To find a crystal among 14 crystals that contain beryllium whose mean nearest-neighbour distance is 2.27 Å, within 0.03 Å, we run AM05 calculations in SIESTA for one candidate at a time. The mean atomic mass of each candidate is already known and is listed below.

| candidate | structure | mean atomic mass (u) |
|---|---|---|
| ZnBeS2 | R3m | 34.63 |
| ZnBeO2 | P3m1 | 26.60 |
| Ca3BeF8 | Cmmm | 23.44 |
| Be2SeSO2 | R3m | 26.84 |
| NaBeAs | P6_3/mmc | 35.64 |
| MgBeO2 | P3m1 | 16.33 |
| ZnBe3SO3 | Pm | 21.56 |
| Zn2Be2Te3S | Cm | 70.46 |
| Be2TeS | P-4m2 | 44.42 |
| BeNiO2 | P3m1 | 24.93 |
| NaBeAs | half-Heusler | 35.64 |
| ZnBe3SeO3 | Pm | 27.42 |
| BeCdO2 | P3m1 | 38.36 |
| Zn3Be2Se2S3 | R3m | 46.83 |

For crystals that contain beryllium, a higher mean atomic mass mostly goes with a larger mean nearest-neighbour distance, as earlier results show. We use this to choose among the candidates.

1. The first candidate is Be2TeS, and its mean nearest-neighbour distance comes out as 2.21 Å.
2. The result is too low. Following the rule of thumb, we pick Zn3Be2Se2S3, which has a higher mean atomic mass of 46.83 u, and obtain 2.26 Å.

This is the crystal that was sought, so the search ends here.